Calculations with LDA in GPAW are used to determine the biaxial strain in the (0001) plane at which the effective electron mass of Sc2GeSb2Se7 (P-3m1) comes to 0.239 mₑ, within a tolerance of 0.004 mₑ. It should be kept in mind that the geometries come from a prior relaxation with rev-vdW-DF2. A run is possible at each of -1.5, 0, +0.75 and +1.5 %, and these are the only settings we can use.

We begin at 0 %, where the calculation yields 0.264 mₑ. The value so far lies above the target. Since one run cannot show the direction to go, we try +1.5 % next and obtain 0.231 mₑ. The results at 0 % and +1.5 % fall on either side of the target. A run at +0.75 %, in between, yields 0.249 mₑ. In the end, no setting qualifies. The target of 0.239 mₑ falls between the results for the adjacent settings +0.75 % and +1.5 %, and both lie outside the tolerance. The closest result belongs to +1.5 %, namely 0.231 mₑ, and linear interpolation between the two indicates that the target would be met at about +1.17 %.